The task is to find the pressure at which HfSi4Ge4C (R3m) has a density of 5.693 g/cm³, within 0.030 g/cm³. Calculations with AM05 in SIESTA provide the answer. Only the settings 0, 2.5, 5 and 7.5 GPa are available for runs.

A first calculation at 0 GPa gives 5.172 g/cm³. The current value is too low. From physics we know that pressure raises the density, so 5 GPa is the sensible next choice. It yields 5.556 g/cm³.

From a linear estimate, the target lies at about 6.8 GPa. You run the nearest setting, 7.5 GPa, which gives 5.712 g/cm³. The value is within the tolerance, and the search ends after three runs.